Target: a band gap of 2.43 eV within 0.20 eV, among 9 crystals that contain aluminium. Each candidate was calculated individually with PBEsol using the unnamed code. Values of the volume per atom from earlier calculations are collected below for all candidates.

| candidate | volume per atom (Å³) |
|---|---|
| Al2GaN3 (Cm) | 10.8 |
| Ga3AlN4 (Pm) | 11.1 |
| Ti3AlN (Pm-3m) | 13.6 |
| AlGaInBAs4 (P1) | 21.6 |
| Al2O3 (Cmc2_1) | 13.3 |
| AlHO2 (Pnnm) | 6.9 |
| TiAl3 (I4mm) | 15.6 |
| LiAl3 (Cu3Au type) | 16.0 |
| AlGa7N8 (P3m1) | 11.3 |

Within crystals that contain aluminium, earlier results link a larger volume per atom to a smaller band gap in most cases. The candidates were chosen on this basis.

Starting with AlGa7N8, the band gap comes out as 2.14 eV. Too low. Moving to a smaller volume per atom, the next candidate is Al2GaN3 (10.8 Å³), which yields 3.26 eV. This is above the target, so a crystal with a larger volume per atom was chosen next: Ga3AlN4, whose volume per atom is 11.1 Å³. It gives 2.36 eV. This crystal is the one sought, and the search ends after three runs.